The runs below search for the pressure that gives CdSnO2 (P4mm) a density of 5.95 g/cm³, allowing 0.02 g/cm³ either way. They were done with rev-vdW-DF2 in VASP 6.6.1. Calculations exist at 0, 1, 2 and 3 GPa. Settings in between were not run.

A first run is made at 0 GPa. It gives 5.81 g/cm³.

We know that pressure raises the density. With the value so far too low, the next run is placed at 2 GPa. It gives 6.09 g/cm³.

A straight line through the last two runs reaches the target at about 1.0 GPa. The nearest available setting is 1 GPa, which gives 5.96 g/cm³.

This is within the tolerance, and the search ends after three runs.